Using Quantum ESPRESSO 7.5 with PBEsol, we searched for the biaxial strain in the (001) plane that brought the mean nearest-neighbour distance of AlGaPN (Pmm2) to 2.056 Å, within a tolerance of 0.001 Å. Only the settings -2, -1, 0, +1 and +2 % were available for the calculations.

We started at +2 % and obtained 2.078 Å. The next step followed from the fact that stretching a crystal usually moves its atoms apart. Given that the value so far was too high, 0 % was evaluated and produced 2.064 Å. A linear estimate from the last two runs placed the target near -1.1 %. The run at -1 %, the closest available setting, yielded 2.057 Å. This met the target of 2.056 Å within the tolerance, completing the search after three runs.